At which pressure does the lattice parameter a of Ta2WMoS8 (P3m1) reach 3.2237 Å? We allow a tolerance of 0.0020 Å and find the answer with PBE+D3(BJ) calculations in VASP. The settings available to us are limited to 0, 1, 2 and 3 GPa, so the search has to stay within these values.

To start, we run the calculation at 0 GPa. It gives 3.2273 Å.

At this point the result is too high. Here a basic fact helps us: pressure usually shortens the lattice parameters. Following it, we choose 1 GPa for the next run and obtain 3.2174 Å.

The search stops here with no match. A straight line between the results for 0 GPa and 1 GPa reaches 3.2237 Å at about 0.4 GPa, but those two neighbouring settings are the nearest we can use, and neither result is within the tolerance. The closer one is 0 GPa, at 3.2273 Å.